### Finding the biaxial strain in the (0001) plane that gives MoSeS (R3m) a target band gap

We look for the biaxial strain in the (0001) plane at which MoSeS (R3m) has a band gap of 1.03 eV, within 0.01 eV, and run G0W0@PBE calculations in VASP to find it. Before these calculations, we relax all crystal structures with PBE+D3(BJ). For this question, the data set offers runs at -3, -2, -1 and 0 % and nowhere else.

Starting at 0 %, the calculation gives 1.00 eV. The search opens at the extreme setting, and the result falls short of the target. Settings on one side are all that is left, and the next run, at -2 %, yields 1.08 eV. From a linear estimate through the last two points, the target lies near -0.8 %. We take -1 %, the nearest setting, and get 1.03 eV. The result is close enough to the target, and no further run is needed.